### Finding the biaxial strain in the (001) plane at which AlSb (zinc blende) reaches a chosen maximum zone-centre phonon frequency without LO shift

Calculations with LDA in VASP 6.6.1 are used to find out which biaxial strain in the (001) plane brings the maximum zone-centre phonon frequency without LO shift of AlSb (zinc blende) to 324 cm⁻¹, to within 1 cm⁻¹. No settings other than -1.5, 0, +1.5 and +3 % can be used in the calculations.

The value at 0 %, the first setting tried, is 316 cm⁻¹. This is too low, and one run alone does not show which way to go, so a second run is made at +3 %. It gives 306 cm⁻¹. The last two results suggest, using a straight line, that the target lies at about −2.4 %. The run at −1.5 %, the nearest available setting, gives 324 cm⁻¹. This is within the tolerance of the target, so the search ends here.

All of these runs are collected in the following table, in the order they were carried out.

```
strain (%)  max. phonon at Γ, no LO shift (cm⁻¹)
0                                            316
3                                            306
−1.5                                         324
```